PBEsol calculations in Quantum ESPRESSO, one candidate at a time, seek a mean nearest-neighbour distance of 1.8374 Å (within 0.0300 Å) among 9 crystals of space group P-62m that contain oxygen.

Already known for all candidates is the mean atomic mass:

<table>
<tr><th>candidate</th><th>mean atomic mass (u)</th></tr>
<tr><td>NaO</td><td>19.5</td></tr>
<tr><td>LiO</td><td>11.5</td></tr>
<tr><td>CaCd5O6</td><td>58.2</td></tr>
<tr><td>La3TiO6</td><td>56.1</td></tr>
<tr><td>Ba2H3NO6</td><td>32.3</td></tr>
<tr><td>CsO</td><td>74.5</td></tr>
<tr><td>Sr2H3NO6</td><td>24.0</td></tr>
<tr><td>KO</td><td>27.5</td></tr>
<tr><td>La6TiVO12</td><td>56.2</td></tr>
</table>

The choice is guided by earlier results for crystals of space group P-62m that contain oxygen: where the mean atomic mass is higher, the mean nearest-neighbour distance is mostly larger as well. CsO comes first and gives 2.1771 Å. To bring the value down, La3TiO6 with a lower mean atomic mass (56.1 u) is calculated next: 2.1195 Å. Too high. Next is Ba2H3NO6, whose mean atomic mass is lower at 32.3 u, giving 1.3743 Å. Search ended without a match after three runs. From the results and the search rule, the wanted crystal should have a mean atomic mass between 32.3 u and 56.1 u, but no untried candidate falls in that range. Closest result: La3TiO6, at 2.1195 Å.